**Biaxial strain in the (0001) plane and the volume per atom of In2AsP (R3m)**

We seek the biaxial strain in the (0001) plane for which the calculated volume per atom of In2AsP (R3m) equals 29.1 Å³ within 0.1 Å³. All runs use PBE in CP2K. The setting can take only the values -2, -1, 0, +1 and +2 %, and each run uses one of these.

The first run, at +1 %, gives 28.6 Å³. So far the value is too low. It is known that stretching a crystal usually gives it more volume. The search therefore moves to +2 %, with the result 29.1 Å³. This agrees with the target of 29.1 Å³ to within the tolerance, which ends the search after two runs.